To find a crystal among 13 crystals that contain caesium with an effective electron mass of 0.190 mₑ to within 0.020 mₑ, sequential MS2 calculations were carried out in VASP.

The following table lists the candidates together with their minimum direct gap, taken from earlier calculations.

| candidate | structure | minimum direct gap (eV) |
|---|---|---|
| Cs2AgBiCl6 | Fm-3m | 2.936 |
| Cs2SnSe3 | C2/m | 2.317 |
| CsLaS2 | R-3m | 2.957 |
| CsCdCl3 | cubic perovskite | 2.803 |
| CsSnCl3 | cubic perovskite | 0.839 |
| CsI | CsCl type | 4.647 |
| CsGeCl3 | cubic perovskite | 1.005 |
| CsBr | CsCl type | 5.211 |
| CsYS2 | R-3m | 3.075 |
| CsPbCl3 | cubic perovskite | 2.219 |
| CsLuC2O6 | C2/c | 5.153 |
| Cs2O | R-3m | 1.633 |
| Cs2Y2S3O | Pm | 2.386 |

Previous results on crystals that contain caesium showed the minimum direct gap and the effective electron mass mostly rising together, those with a larger minimum direct gap having a larger effective electron mass. This guided the search.

The calculation for Cs2Y2S3O, the first candidate, yielded 0.520 mₑ. This result was too high, so a crystal with a smaller minimum direct gap was taken next: CsSnCl3, with 0.839 eV, gave 0.176 mₑ. This crystal was accordingly the one sought, and no further candidates were examined after two runs.